rVV10 calculations in VASP 6.6.1 locate the biaxial strain in the (0001) plane that gives AlGa2N3 (P3m1) a minimum direct gap of 2.423 eV, within 0.009 eV. The structures are relaxed with HSE06 first and then used as they are. The setup permits calculations at -2, -1, 0, +1 and +2 % and at no other settings.

We start at 0 % and obtain 2.399 eV. With the value too low and only one run done, we test +2 % to find the direction. It returns 2.233 eV.

The change goes the wrong way. The next run, at −2 % on the other side, gives 2.474 eV. A linear estimate from the last two results points to roughly −1.2 %, so the next run goes to −1 %, the closest available setting, and returns 2.445 eV. The available settings do not include one that hits the target. Settings −1 % and 0 % are adjacent and their results enclose 2.423 eV, but both miss the tolerance. Setting −1 % gives the closer value, 2.445 eV. A straight line through the two results crosses the target at about −0.5 %.

The runs described above appear below in chronological order.

| strain (%) | minimum direct gap (eV) |
|---|---|
| 0 | 2.399 |
| 2 | 2.233 |
| −2 | 2.474 |
| −1 | 2.445 |